## Finding a wanted Debye temperature among crystals that contain aluminium

This search asks which of 10 crystals that contain aluminium reaches a Debye temperature of 227.53 K, within 10.00 K. The Debye temperature is computed for a single candidate at each step, with PET-MAD-S 1.6 in UPET 0.3.1.

Earlier work has given us the volume per atom for all candidates, shown in the following table.

| candidate | volume per atom (Å³) |
|---|---|
| AlInP2 (P3m1) | 23.0 |
| Al2Ga3InSb6 (Cm) | 30.1 |
| Al5InSb6 (Pmm2) | 30.4 |
| Al3In3Sb5As (P3m1) | 31.0 |
| Al3In3Sb2AsP3 (Amm2) | 25.9 |
| Al2CuRu (Cmmm) | 13.0 |
| TiNbAlC (P-6m2) | 14.1 |
| Al5Sb2As3 (Cm) | 25.4 |
| AlGa2As3 (I-4m2) | 22.9 |
| Al2SbAs (Pmn2_1) | 26.1 |

We let earlier results for crystals that contain aluminium guide the choice. In those, the ones with a larger volume per atom mostly have a lower Debye temperature. First up is Al2SbAs. Its Debye temperature is 323.07 K. Since the result is above the target, we pick a crystal with a larger volume per atom, namely Al5InSb6 (30.4 Å³). It gives 251.83 K. With the result above the target, the next choice is Al3In3Sb5As, which has a larger volume per atom of 31.0 Å³. Its result is 233.50 K. This is close enough, so the search ends with this crystal after three runs.